This section determines, by calculation with PBEsol in VASP, the biaxial strain in the (001) plane that gives Ti8CN3 (C222) a density of 4.77 g/cm³ to within 0.01 g/cm³. At settings other than 0, +1, +2 and +3 %, no runs could be done.

The first run, at 0 %, gives 4.83 g/cm³. It is known that stretching a crystal usually lowers its density. With the current value too high, the search therefore moves to +2 %, where the result is 4.72 g/cm³. A linear estimate from the last two results places the target near +1.1 %. The run is made at +1 %, the closest available setting, and yields 4.77 g/cm³. This lies within the tolerance, and the search ends after three runs.